## Searching crystals of three elements for a target mean nearest-neighbour distance

Find one of 10 crystals of three elements whose mean nearest-neighbour distance is 1.9793 Å, within 0.0300 Å. You compute the candidates one after another using r2SCAN in the unnamed code.

You start from the known mean atomic masses of the candidates, listed below.

| candidate | mean atomic mass (u) |
|---|---|
| Zn8SO7 (P3m1) | 41.69 |
| Hf2TiSi3 (P-3m1) | 81.52 |
| GaIn3N4 (Cm) | 58.78 |
| Sn3Se2S (C2/m) | 91.02 |
| Al4CoPt3 (R3) | 94.01 |
| ScInN2 (Cm) | 46.95 |
| TiZnO3 (R3c) | 32.25 |
| B6PN5 (P31m) | 13.82 |
| SnPbO3 (R3m) | 74.78 |
| HfSnO4 (Pmma) | 60.20 |

Past results for crystals of three elements guide the search. In these crystals a higher mean atomic mass mostly means a larger mean nearest-neighbour distance.

You start with TiZnO3, which gives 1.8888 Å. The value is too low. Next is Zn8SO7, whose mean atomic mass of 41.69 u is higher, and the result is 1.9925 Å. That matches the target of 1.9793 Å, and the search ends after two runs.